### Finding the share of Cd replaced by Zn that gives Cd4TeSeS2 (Pm) a target density

The goal is the share of Cd replaced by Zn that brings the density of Cd4TeSeS2 (Pm) to 5.030 g/cm³, within 0.020 g/cm³. We calculate with PET-MAD-S 1.6 in UPET. For this question, the data set offers runs at 0, 37.5, 50, 75 and 100 % and nowhere else.

Starting at 50 %, the calculation gives 5.129 g/cm³. The value lies above the target. A single run cannot tell the direction, so we try 37.5 % next and obtain 5.169 g/cm³. A linear estimate from the last two runs puts the target near 81 %. We run at 75 %, the closest setting available, and obtain 5.025 g/cm³. This lies within the tolerance, so the search stops.